Consider SiGe2CN4O2 (P1). Calculations with PBEsol in Quantum ESPRESSO are used to find the biaxial strain in the (001) plane at which its minimum direct gap equals 3.997 eV, to within 0.010 eV. The setting cannot be varied freely here, because results can be obtained at -3, -2, -1 and 0 % and at no other values.

A first calculation at -2 % yields 4.083 eV.

Because the value is too high and one point fixes no direction, we take a second point at -3 %, where we find 4.127 eV.

From a linear estimate through the last two runs, the target should lie near 0.0 %. The closest setting on offer is 0 %, which gives 3.886 eV.

A linear estimate from the last two points puts the target at roughly -1.4 %, so the next run is at -1 %, the nearest setting we can use. It yields 3.995 eV.

This falls within the tolerance, and with it the search ends after four runs in all.